I look for the pressure at which the mean nearest-neighbour distance of Ba3Sn2Te7 (I4/mmm) comes to 3.0330 Å, within 0.0020 Å, using MACE-MPA-0 in MACE 0.3.16. The available settings are 0, 0.5, 1 and 2 GPa, and I have no runs between them.

My first run is at 0 GPa and yields 3.0769 Å. So far the result is too high, and pressure usually brings the atoms closer together. I therefore tried 0.5 GPa next and got 3.0644 Å. A straight line through the last two runs reaches the target at about 1.76 GPa. The nearest available setting is 2 GPa, which gives 3.0330 Å. That is close enough to 3.0330 Å: 2 GPa gives 3.0330 Å. I needed three runs.